## Finding the biaxial strain in the (0001) plane that gives VMoN2 (P6_3/mmc) the wanted strain normal to the plane

At which biaxial strain in the (0001) plane does the strain normal to the plane of VMoN2 (P6_3/mmc) reach -0.32 %, within 0.07 %? I answer this question with PBE calculations in VASP 6.6.1. I can only run the calculation at the following settings: -1.6, -0.8, +0.8 and +1.6 %.

At -0.8 % the calculation gives 0.33 %. My result is too high at this point. Since a crystal that is stretched in a plane usually gets thinner across it, the next setting should be +1.6 %. It gives -0.67 %. A straight line through the last two runs reaches the target at about +0.76 %. The nearest setting available is +0.8 %, which gives -0.34 %. That is close enough to the target of -0.32 %, and I stop after three runs.

Here, in the order in which I made them, are all the runs discussed so far.

```
strain (%),normal strain (%)
-0.8,0.33
1.6,-0.67
0.8,-0.34
```